The question is which of 13 crystals that contain hafnium has a Young's modulus within 10.0 GPa of 213.1 GPa. Calculations with PET-OMAD-S in UPET 0.3.1 are made for one candidate after another. The table below lists the mean nearest-neighbour distance for each candidate. The values come from earlier calculations.

```
candidate              mean nearest-neighbour distance (Å)
Ba2HfTiO6 (Fm-3m)                                     2.17
HfTi2N3 (P-3m1)                                       2.14
Mg4HfN4 (P-43m)                                       2.11
HfNiSn (half-Heusler)                                 2.62
HfTi2MoSi8 (Pm)                                       2.50
HfTi2CN2 (I4/mmm)                                     2.11
Zr3HfSi3Ge (Pm)                                       2.60
ZrHfV4 (Cm)                                           2.65
Zr2Hf3N5 (Immm)                                       2.25
Hf4ZnAl4Ga2Ag (P-1)                                   2.73
HfGeS (P4/nmm)                                        2.62
HfWC2 (P4/mmm)                                        2.22
HfS2 (Fd-3m)                                          2.53
```

Earlier results for crystals that contain hafnium point to a relation between mean nearest-neighbour distance and Young's modulus. A larger mean nearest-neighbour distance mostly comes with a lower Young's modulus. The search is guided by this relation.

The first candidate, Ba2HfTiO6, gives 256.8 GPa. Since the result lies above the target, a crystal with a larger mean nearest-neighbour distance is taken next: Zr2Hf3N5, at 2.25 Å, which gives 372.7 GPa. The rule of thumb fails for Zr2Hf3N5, whose result moved away from the target. The mean nearest-neighbour distance does not determine everything. Since the result is too high, HfS2 is chosen next for its larger mean nearest-neighbour distance of 2.53 Å. It yields 72.2 GPa. Since the result is too low, HfTi2MoSi8 is chosen next for its smaller mean nearest-neighbour distance of 2.50 Å. It yields 212.2 GPa. The target was 213.1 GPa, and this result lies within the tolerance. This crystal is therefore the one that was sought.